### On the density of crystals of two elements and the choice of a crystal with a set value

Among 12 crystals of two elements, a crystal with a density of 7.411 g/cm³, within 0.400 g/cm³, was sought by calculating the density of one candidate after another with PBE in VASP.

The table below gives the known mean atomic mass of every candidate.

```
candidate    structure  mean atomic mass (u)
Ga3Co         P4_2/mnm                    67
Nb3Fe            Fm-3m                    84
Al5Co2        P6_3/mmc                    36
TaCo2      cubic Laves                   100
TiAg            P4/nmm                    78
Nb2Si        CdI2 type                    71
AlF3              Cmcm                    21
CoAg         CsCl type                    83
Ta2C         CdI2 type                   125
PbS          NiAs type                   120
B6As              R-3m                    20
AuSb4             Ccce                   137
```

For crystals of two elements, earlier calculations indicate that the density is mostly higher where the mean atomic mass is higher. The search made use of this.

The search begins with CoAg, which gives 9.593 g/cm³. As the value is above the target, Ga3Co is chosen next for its lower mean atomic mass of 67 u, and it gives 7.002 g/cm³. Drawing a straight line through the last two points suggests a mean atomic mass of roughly 70 u, and Nb2Si, at 71 u, is the closest candidate left. Its value is 6.617 g/cm³. The result for Nb2Si moved away from the target, contrary to the rule of thumb, which shows that the mean atomic mass is not the only factor. As the value is below the target, TiAg is chosen next for its higher mean atomic mass of 78 u, and it gives 7.409 g/cm³. Its result meets the target of 7.411 g/cm³ within the tolerance, which identifies it as the crystal sought.